For Si3Ge3Sn2 (Cm), the strain along [001] under uniaxial stress is changed until the mean nearest-neighbour distance comes to 2.4971 Å, within 0.0009 Å. Method: PBE. Program: GPAW. Runs are available only at -0.8, 0, +0.8 and +1.6 %.

First run: 0 %, giving 2.4991 Å.

So far the value is too high. The search moves to -0.8 % because stretching a crystal usually moves its atoms apart. Result: 2.4945 Å.

Neither -0.8 % nor 0 % gives a result within the tolerance, though 2.4971 Å lies between the two. The best available is 0 %, which gives 2.4991 Å. Interpolating linearly gives about -0.35 % for the target.